Among 12 crystals that contain sodium, we look for one whose density comes to 1.67 g/cm³ within 0.20 g/cm³, calculating the density with PBE in VASP for one candidate after another. The candidates are listed below together with their mean atomic mass, which is known already.

```
candidate     structure  mean atomic mass (u)
NaY           rock salt                  55.9
NaB           CsCl type                  16.9
NaSc4HfNb3        P-43m                  73.3
NaRu            WC type                  62.0
CsNaP2           P4/mmm                  54.5
Na3Te2            P-3m1                  64.8
Rb3NaO2            Cmmm                  51.9
Na2N             I4/mcm                  20.0
NaSr               R-3m                  55.3
NaTa             P4/mmm                 102.0
NaZr2       cubic Laves                  68.5
Na3H2              R-3m                  14.2
```

Earlier results for crystals that contain sodium show that those with a higher mean atomic mass mostly have a higher density as well, and this guides the choice among the candidates.

1. The first candidate is NaSc4HfNb3, whose density comes out as 4.39 g/cm³.
2. As the last result is too high, we move to Rb3NaO2, whose mean atomic mass is lower at 51.9 u, and obtain 2.98 g/cm³.
3. The value is above the target, and the next candidate is therefore Na2N, whose mean atomic mass of 20.0 u is lower. Its result is 2.04 g/cm³.
4. Being too high, this points towards a lower mean atomic mass. The candidate Na3H2, with a mean atomic mass of 14.2 u, gives 1.31 g/cm³.
5. On a linear estimate from the last two results, the target corresponds to a mean atomic mass of roughly 17.1 u. The closest remaining candidate is NaB, at 16.9 u, which yields 1.81 g/cm³.

The value lies within the tolerance, so this is the crystal the search was meant to find.